The question is which of 14 crystals of four elements has a formation energy of -0.67 eV/atom, within 0.10 eV/atom. The formation energy is calculated with PBEsol in SIESTA, one candidate at a time. For each candidate, the volume per atom is known from earlier calculations and appears in the following table.

| candidate | structure | volume per atom (Å³) |
|---|---|---|
| Mg2HgSe2S | Cmc2_1 | 26.18 |
| SiSnPbC | P3m1 | 21.99 |
| InGaZnO4 | R3m | 11.84 |
| Cu4Ag2AuSn | P3m1 | 15.29 |
| ZrHfTi2O8 | C222 | 12.70 |
| GaIn3Sb2As2 | P3m1 | 30.50 |
| V4AsPC2 | P-6m2 | 11.30 |
| ZrTiTa2Si4 | Pmmm | 15.68 |
| Ga2In2AsN3 | R3m | 16.10 |
| Ba2ZrSnO6 | P4/mmm | 14.45 |
| V2ZnCdO7 | C2 | 12.93 |
| InHgH2O2 | C2 | 12.44 |
| CoRhBiAs | P3m1 | 17.24 |
| LuGaAsP | Pmm2 | 25.69 |

For crystals of four elements, earlier results link a larger volume per atom with a higher formation energy in most cases, which indicates where to look next.

The search opens with LuGaAsP, at -0.50 eV/atom. A value that is too high calls for a smaller volume per atom, so SiSnPbC, whose volume per atom is 21.99 Å³, is calculated next, giving 0.67 eV/atom. Against the rule of thumb, the value for SiSnPbC is further from the target than before. The volume per atom is therefore not all that counts, and further candidates follow. With the result above the target, the search moves to a smaller volume per atom and takes Cu4Ag2AuSn (15.29 Å³), which gives 0.21 eV/atom. This is too high, so a crystal with a smaller volume per atom is next: V4AsPC2, with 11.30 Å³. It gives -0.72 eV/atom. With this result the crystal sought is found, and no further candidates are examined.